## Finding a crystal with a set maximum zone-centre phonon frequency without LO shift among crystals of space group P4/mmm that contain oxygen

I search 10 crystals of space group P4/mmm that contain oxygen for a maximum zone-centre phonon frequency without LO shift of 753.6 cm⁻¹ ± 20.0 cm⁻¹, calculating one candidate after another with SevenNet-l3i5 in SevenNet 0.13.0.

I start from the bulk moduli of the candidates, which earlier calculations provide:

| candidate | bulk modulus (GPa) |
|---|---|
| NaAgO | 53 |
| Cs2TaNbO6 | 173 |
| BaSrTa2O6 | 182 |
| La2MgSiO6 | 178 |
| SrCaFe2O6 | 122 |
| Ba2HfReO6 | 172 |
| Ba2HfVO6 | 152 |
| TiGe2SnO6 | 186 |
| NaAuO | 53 |
| Ba3ZrNb2O9 | 154 |

Among crystals of space group P4/mmm that contain oxygen, a higher bulk modulus has mostly gone with a higher maximum zone-centre phonon frequency without LO shift in earlier results. This guides which candidate I try next.

Starting with Ba3ZrNb2O9, I obtain 518.5 cm⁻¹. Too low. I pick BaSrTa2O6, with a higher bulk modulus of 182 GPa, and get 603.0 cm⁻¹. The result is below the target. Next is TiGe2SnO6, whose bulk modulus is higher at 186 GPa. It gives 867.1 cm⁻¹. The search closes without a hit. Aiming at 753.6 cm⁻¹, I expected the wanted bulk modulus to fall between 182 GPa and 186 GPa, following the results so far and the search rule. No candidate left untried falls in that range. My closest result was 867.1 cm⁻¹, for TiGe2SnO6.